We look for a crystal among 13 crystals that contain copper whose density is 5.5 g/cm³, to within 0.2 g/cm³. Each candidate is calculated in turn, using PBEsol in SIESTA.

For every candidate, the mean atomic mass is known in advance. It is listed below.

| candidate | structure | mean atomic mass (u) |
|---|---|---|
| NiCu7 | Fm-3m | 63 |
| GaCu3Ag3Sb | R3m | 88 |
| TiCu | CsCl type | 56 |
| Al5Ni3Cu2 | C2/m | 44 |
| ScInCu2O4 | C2/m | 44 |
| AlNiCuRh | Pmm2 | 63 |
| Cu3AuSn4 | P-3m1 | 108 |
| TaNb2Al7Cu2 | Cm | 57 |
| AlCu | CsCl type | 45 |
| CoNiCu4 | R-3m | 62 |
| Li2CoCuO4 | I-4m2 | 25 |
| InCu2Sb | Pmn2_1 | 91 |
| Al3Cu2 | P-3m1 | 42 |

For crystals that contain copper, earlier results link the mean atomic mass and the density. Where the mean atomic mass is higher, the density is mostly higher. This guides the selection.

1. The search begins with GaCu3Ag3Sb, which gives a density of 9.2 g/cm³.
2. This is too high. A crystal with a lower mean atomic mass is next: Al3Cu2, with 42 u. It gives 4.7 g/cm³.
3. A straight line through the last two results puts the target at a mean atomic mass of about 50 u. Of the crystals left, AlCu comes nearest with 45 u, and it gives 5.8 g/cm³.
4. The value is above the target. The next candidate needs a lower mean atomic mass. Al5Ni3Cu2 has 44 u and gives 5.6 g/cm³.

This crystal fulfils the target of 5.5 g/cm³. The search is complete.